The aim is to determine at which pressure the density of LiScAg2Cl6 (Fm-3m) reaches 3.771 g/cm³, within 0.020 g/cm³. This is addressed with calculations at the r2SCAN level in VASP. Calculations are available only at 0, 1.5, 3, 4.5 and 6 GPa.

Starting at 6 GPa, the calculation gives 3.934 g/cm³. The value obtained so far is too high. Since pressure raises the density, the next setting is 3 GPa, which gives 3.730 g/cm³. The results at 3 GPa and 6 GPa lie on either side of the target. A run at 4.5 GPa, which falls between them, gives 3.837 g/cm³. The results for 3 GPa and 4.5 GPa, two neighbouring settings, enclose the target of 3.771 g/cm³, and no setting between them is available. Neither result is within the tolerance. The closer one is 3 GPa, with 3.730 g/cm³, and a straight-line estimate reaches the target at about 3.6 GPa.